Among 10 crystals that contain magnesium, one with a band gap of 0.97 eV, within 0.10 eV, is sought. Candidates are calculated one at a time with WC in SIESTA 5.4.2. Relaxation of the structures was done separately, with PBE. The candidates and their known mean atomic mass are as follows:

```
candidate           mean atomic mass (u)
MgSnN2 (P-6m2)                      42.8
MgGa2O4 (spinel)                    32.5
Sr3MgNb2O9 (P-3m1)                  41.1
MgZn2CdO4 (Amm2)                    41.4
MgZn7O8 (Pm)                        38.1
MgMn2O4 (Fddd)                      28.3
Mg2ZnO3 (Immm)                      27.0
MgNiPCl (I-4m2)                     37.4
MgZnO2 (P3m1)                       30.4
MgCd2Te2Se (P3m1)                   97.2
```

For crystals that contain magnesium, earlier results link a higher mean atomic mass to lower values of band gap in most cases, which guides the choice of candidate. The search starts with Mg2ZnO3: 2.71 eV. This is above the target. A candidate with a higher mean atomic mass should help, and MgSnN2 has one, at 42.8 u. Its result is 0.00 eV. The last two results, joined by a straight line, suggest a mean atomic mass of about 37.1 u. Among the rest, MgNiPCl (37.4 u) is nearest. It gives 0.00 eV. That is too low, so a crystal with a lower mean atomic mass comes next: MgMn2O4, with 28.3 u. It gives 0.96 eV. This crystal is the one looked for, found after four runs.